For Zn7HgS8 (Pm), the share of S replaced by Se is sought at which the density comes to 4.883 g/cm³ (within 0.080 g/cm³). Calculations with SevenNet-l3i5 in SevenNet were used for this. Only a fixed set of settings can be used for the runs, namely 0, 12.5, 50, 87.5 and 100 %.

The initial run was done at 12.5 % and yields 4.647 g/cm³. Because the value lies below the target and the direction is unknown after one run, a run at 0 % followed. It gives 4.511 g/cm³. From a straight line through the two most recent results, the target should be met near 34 %. The run was made at 50 %, the nearest possible setting, giving 5.026 g/cm³. No available setting reaches the target of 4.883 g/cm³ within tolerance. It is bracketed by the neighbouring settings 12.5 % and 50 %, of which 50 % is closer, with 5.026 g/cm³. From a straight line between the two results, the target would be met at about 36 %.